# Finding the pressure that gives W4N3 (I4/mmm) a chosen density

Using PBE in VASP 6.6.1, we look for the pressure at which W4N3 (I4/mmm) has a density of 16.54 g/cm³, give or take 0.02 g/cm³. Calculations are available only at the following settings: 0, 2, 4 and 8 GPa.

At 0 GPa, the first calculation gives 16.35 g/cm³. The next run uses 4 GPa. It was chosen because the value so far is too low and because pressure raises the density. The result is 16.54 g/cm³. The result is within the tolerance, which ends the search.